This brief records a search for the pressure that brings the volume per atom of GeSe (rock salt) to 21.171 Å³, to within 0.050 Å³, using r2SCAN as implemented in VASP 6.6.1. Results can be obtained at 0, 1, 2 and 3 GPa. Intermediate or additional settings are not available.

A first calculation is made at 0 GPa, with the result 22.148 Å³. At this stage the result is too high. It is known that pressure lowers the volume per atom. The search therefore moves to 1 GPa, where the value is 21.795 Å³. From the last two runs, a linear estimate puts the target at approximately 2.8 GPa. The nearest setting that can be used is 3 GPa, which gives 21.200 Å³. The search is complete after three runs: 3 GPa gives 21.200 Å³, meeting the target.